Which of 11 gallium-doped crystals that contain carbon has a maximum gap near the Fermi level of 1.329 eV, within 0.200 eV? To find out, the maximum gap near the Fermi level was calculated for one candidate after another with PBEsol in VASP. Values of the distance to the site's neighbours from earlier calculations are available for all the candidates and are listed in the table.

| candidate | crystal structure | defect | mean distance to neighbours (Å) |
|---|---|---|---|
| CaCdC2O6 | R-3 | Ga-doped, cell of 40 atoms | 1.76 |
| HfTiSi2C4 | P3m1 | Ga-doped, cell of 32 atoms | 2.06 |
| Si5PbC6 | Cm | Ga-doped, cell of 24 atoms | 2.03 |
| ZrC | P6_3mc | Ga-doped, cell of 36 atoms | 2.11 |
| CsCSN | Pnma | Ga-doped, cell of 32 atoms | 1.79 |
| Na2MgC2O6 | R-3 | Ga-doped, cell of 44 atoms | 1.75 |
| Si2PbC3 | P3m1 | Ga-doped, cell of 36 atoms | 2.07 |
| Mg2C | antifluorite | Ga-doped, cell of 24 atoms | 2.29 |
| SiCO4 | P2_1 | Ga-doped, cell of 24 atoms | 1.83 |
| MnCO3 | R-3c | Ga-doped, cell of 40 atoms | 2.22 |
| HfSiC2 | P3m1 | Ga-doped, cell of 36 atoms | 2.09 |

In earlier results for gallium-doped crystals that contain carbon, the distance to the site's neighbours and the maximum gap near the Fermi level mostly move in opposite directions, with a larger distance to the site's neighbours going with a smaller maximum gap near the Fermi level, and this guided the choice. The search started with Ga-doped Si2PbC3, giving a maximum gap near the Fermi level of 0.236 eV. Since the result is too low, I moved to Ga-doped Si5PbC6, whose distance to the site's neighbours is smaller at 2.03 Å, and this gives 0.931 eV. The value is below the target, so the next candidate has a smaller distance to the site's neighbours. This is Ga-doped SiCO4 (1.83 Å), which gives 5.198 eV. The search therefore ended without a match. On the basis of the results so far and the rule guiding the search, the crystal being sought should have a distance to the site's neighbours between 1.83 Å and 2.03 Å, yet none of the untried candidates falls within that range. The closest result was that of Ga-doped Si5PbC6, at 0.931 eV.